Searching crystals of space group P6_3/mmc for a chosen elastic constant C33

Which of 10 crystals of space group P6_3/mmc had an elastic constant C33 of 179 GPa, within 6 GPa? The elastic constant C33 was calculated for one candidate at a time with MACE-MPA-0 in MACE. Earlier calculations had already given the mean nearest-neighbour distance of each candidate, as listed below.

```
candidate  mean nearest-neighbour distance (Å)
Hf2AlC                                  2.4470
CuScO2                                  1.9100
Ti2VC2                                  2.0790
Ti2TaC2                                 2.1226
Sb2CS                                   2.6028
LaMoGe3                                 2.7010
Zr3C2                                   2.2766
Zr2InSi                                 2.7425
ThAl3                                   2.8514
Ta2Ga                                   2.6969
```

The choice of candidates drew on a pattern seen earlier in crystals of space group P6_3/mmc: where the mean nearest-neighbour distance was larger, the elastic constant C33 was mostly lower.

1. Ta2Ga was calculated first. Its elastic constant C33 came to 374 GPa.
2. Since the value was above the target, ThAl3 was tried next, with a larger mean nearest-neighbour distance of 2.8514 Å. The result was 164 GPa.
3. A linear estimate from the last two results pointed to a mean nearest-neighbour distance of roughly 2.8404 Å. The closest candidate left was Zr2InSi (2.7425 Å), which gave 176 GPa.

With that result, the search had found its crystal after three runs.